Finding the share of Ga replaced by In that gives AlGa3SbP3 (Pmm2) a chosen mean nearest-neighbour distance

For AlGa3SbP3 (Pmm2), the question is which share of Ga replaced by In brings the mean nearest-neighbour distance to 2.422 Å within 0.005 Å. Calculations with PBEsol in VASP 6.6.1 were used to find out. For this part of the report, the only settings that could be modelled were 0, 16.7, 66.7, 83.3 and 100 %.

A first run was made at 83.3 %, and the result is 2.476 Å. Since this is too high and a single run gives no direction, a second run followed at 66.7 %, giving 2.467 Å. This is closer but still short of the target, so I moved further in the same direction to 0 %, which gives 2.408 Å. The last two runs, joined by a straight line, point to about 16 %. At 16.7 %, the closest setting to that, the value is 2.420 Å. The result is within the tolerance of the target, so the search finished after four runs.